**Selecting from crystals of space group I4_1/amd on the basis of band gap**

Which of 10 crystals of space group I4_1/amd has a band gap of 1.14 eV, within 0.20 eV? The band gap is calculated with PBE in Quantum ESPRESSO for one candidate at a time.

The table below summarises the mean nearest-neighbour distance of the candidates, known from earlier calculations.

\begin{tabular}{lr}
\hline
candidate & mean nearest-neighbour distance (Å) \\
\hline
HfO2 & 2.067 \\
CaWO4 & 1.894 \\
Al & 2.728 \\
HfSe2 & 2.655 \\
FeNi & 2.511 \\
Sn & 3.074 \\
WB & 2.110 \\
BaNa4N2 & 2.467 \\
HfS2 & 2.529 \\
YInN2 & 2.323 \\
\hline
\end{tabular}

Earlier results for crystals of space group I4_1/amd show that those with a larger mean nearest-neighbour distance mostly have a smaller band gap, which guides the choice among these candidates. To begin with, Al is calculated and yields 0.00 eV. The value falls short, so the choice falls on a smaller mean nearest-neighbour distance: FeNi (2.511 Å) yields 0.00 eV. With the result below the target, YInN2 is chosen for its smaller mean nearest-neighbour distance of 2.323 Å. It gives 1.13 eV. Since this is within the tolerance of the target value, this crystal is the one that was looked for, found after three runs.